Setting the number of layers for a target band gap in WTe2 (P6_3/mmc)

The task is to find the number of layers at which WTe2 (P6_3/mmc) has a band gap of 0.95 eV, within 0.01 eV. Calculations with SCAN, run in GPAW 26.7.0, provide the answer. The structures themselves come from an earlier relaxation with rev-vdW-DF2. The available runs cover 1, 2, 3 and 4 layers and nothing in between.

The first run, at 3 layers, gives 0.99 eV.
The result lies above the target, and one run cannot tell whether to raise or lower the setting. A second run at 2 layers probes this and gives 1.09 eV.
The last change was in the wrong direction. A run at 4 layers, on the other side, yields 0.95 eV.
The value meets the target of 0.95 eV within the tolerance. The search is complete after three runs.